It is asked at which pressure the lattice parameter a of GaInTe2 (I222) reaches 6.9357 Å, within 0.0050 Å. The question is answered by calculations with r2SCAN in VASP. The settings open to calculation are restricted to 0, 0.5, 1 and 2 GPa.

The first run, at 0 GPa, gives 6.9905 Å.

Because the current result is too high and pressure usually shortens the lattice parameters, the search proceeds to 1 GPa. The value found there is 6.9390 Å. This value lies within the tolerance of the target, so the search is concluded after two runs.